This brief seeks the biaxial strain in the (001) plane that brings the mean nearest-neighbour distance of CdGeAs2 (I-42d) to 2.503 Å within 0.001 Å, using PBEsol in GPAW 26.7.0. The choice of setting is confined to -0.75, 0, +0.75 and +1.5 %.

At 0 %, the first result is 2.494 Å. +1.5 % is chosen next because the value is too low and stretching a crystal usually moves its atoms apart. It gives 2.503 Å. That meets the target of 2.503 Å within the tolerance, and the search stops after two runs.